# The density of crystals that contain hafnium and the choice of one crystal to match a target

Using PET-OMAD-S in UPET 0.3.1, we calculated the density of one candidate at a time, looking among 14 crystals that contain hafnium for a value of 7.2 g/cm³ within 0.2 g/cm³. Before any runs were made, the mean atomic mass of every candidate was available, and the table listed it.

| candidate | structure | mean atomic mass (u) |
|---|---|---|
| HfSnO4 | Pmma | 60 |
| HfTa2Nb2N5 | I4/mmm | 80 |
| MgHfAs2 | R-3m | 88 |
| HfTiW2O8 | Cmm2 | 60 |
| Hf2Ru5N7 | C2/m | 69 |
| HfTiGe2O8 | Immm | 42 |
| ZrHfTiGeO8 | I-4 | 43 |
| ZrHfO4 | Pmmn | 56 |
| Hf3TiB8 | P6/mmm | 56 |
| Hf3SnO8 | P-43m | 65 |
| HfBe5 | P6/mmm | 37 |
| HfPd2 | I4/mmm | 130 |
| HfPdRuSi2 | I-4m2 | 88 |
| Zr4HfO10 | Immm | 47 |

Among crystals that contain hafnium, earlier results showed that the density was mostly higher where the mean atomic mass was higher. The search followed this trend.

A first run was made for Hf3SnO8, giving 9.9 g/cm³. The last value exceeded the target, so HfBe5, with its lower mean atomic mass of 37 u, was calculated next, giving 6.2 g/cm³. The value lay below the target, so the search moved to a higher mean atomic mass. For Zr4HfO10, with 47 u, the calculation gave 7.2 g/cm³. With the value inside the tolerance around the target of 7.2 g/cm³, this crystal was the answer, found after three runs.